# Steering LuIO (P4/nmm) towards a target in-plane stress through the biaxial strain in the (001) plane

Calculations with PBE+D3(BJ), run in VASP 6.6.1, are used to find the biaxial strain in the (001) plane that brings the in-plane stress of LuIO (P4/nmm) to 1.7 GPa, allowing 0.3 GPa either way. The choice is limited, as the calculations can be carried out only at -2, -1, +1 and +2 %.

A first calculation at -1 % comes out at -1.7 GPa. So far the value is too low. Since more stretching needs more tensile stress, the next setting to try is +1 %, which gives 1.6 GPa. The result is within the tolerance, so the search finishes after two runs.